Which of 11 crystals that contain tin has an effective hole mass of 2.055 mₑ, within 0.020 mₑ, is determined with LDA in PySCF, the effective hole mass being calculated for one candidate at a time. All calculations were performed on structures relaxed with rev-vdW-DF2. The band gap of each candidate is known from earlier calculations and is listed below.

| candidate | structure | band gap (eV) |
|---|---|---|
| Sn4TeSeS2 | Pm | 0.418 |
| Ge7SnTe2Se5S | Pm | 0.457 |
| SnSe | Pnma | 0.422 |
| Ge3SnO4 | Pm | 0.904 |
| PtSn3Se8 | C2/m | 0.321 |
| Sn4TeSe2S | Pm | 0.424 |
| Sn2Pb2Se3S | Pm | 0.376 |
| Ge3SnSe2S2 | Pm | 0.705 |
| Ge3SnSe4 | Pm | 0.503 |
| Ge7SnSe5S3 | Pm | 0.707 |
| BaSnCl4 | R-3m | 3.482 |

The choice is guided by earlier results for crystals that contain tin, in which those with a larger band gap mostly have a larger effective hole mass.

1. As the first candidate, Sn2Pb2Se3S is calculated, and its effective hole mass comes out as 0.188 mₑ.
2. This is too low, so a crystal with a larger band gap is taken next: Ge3SnO4, with 0.904 eV. It gives 0.582 mₑ.
3. The result falls short of the target, and a candidate with a larger band gap is therefore chosen, namely BaSnCl4 (3.482 eV). It yields 2.062 mₑ.

With 2.062 mₑ, BaSnCl4 lies within the tolerance, and the search is completed after three runs.